Sought: the biaxial strain in the (001) plane that gives Zn3HgS4 (P-4m2) an in-plane stress of 1.79 GPa, within 0.20 GPa. All runs were made with PBEsol in the unnamed plane-wave code. No settings other than -2.4, -1.2, +1.2 and +2.4 % were considered in the calculations.

First, a run at −2.4 % is performed, giving −1.99 GPa. The next run used −1.2 %, which gave −0.96 GPa. This setting was chosen on the side indicated by physics, since more stretching needs more tensile stress and the preceding value was too low. A linear estimate through the last two results gives about +2.0 %. The closest available setting, +2.4 %, is used next and yields 1.72 GPa. The deviation from the target is within the tolerance. The search was therefore closed.

A complete record of the runs, arranged in the order in which they were made, is given in the table below.

```
strain (%),in-plane stress (GPa)
-2.4,-1.99
-1.2,-0.96
2.4,1.72
```